For NbW (CsCl type), the question was at which pressure its mean nearest-neighbour distance would equal 2.75 Å, within 0.01 Å. It was answered with PBE calculations run in GPAW. No runs were possible at settings other than 0, 4, 8 and 16 GPa.

The search began at 8 GPa, which gave 2.77 Å. At this point the result was too high. It is known that pressure usually brings the atoms closer together, so the search moved to 16 GPa. This gave 2.75 Å. The result matched the target of 2.75 Å within the tolerance, and no further runs were made.